For ZrHfO4 (Pc), the biaxial strain in the (001) plane is sought at which the band gap equals 4.00 eV within a tolerance of 0.01 eV. The calculations are done with PBE in CP2K. Before these calculations, the structures were relaxed with PBEsol. Only the settings -1, -0.5, 0, +0.5 and +1 % are available for the runs.

The initial calculation at 0 % yields 4.04 eV. This exceeds the target. To learn which way to go, a second run is made at −0.5 %, which gives 4.08 eV. Taking the last two runs and assuming a straight line, the target is expected near +0.50 %. The nearest possible setting is +0.5 %, and it gives 3.99 eV. With 3.99 eV at +0.5 %, the target of 4.00 eV is met. In total, three runs were needed.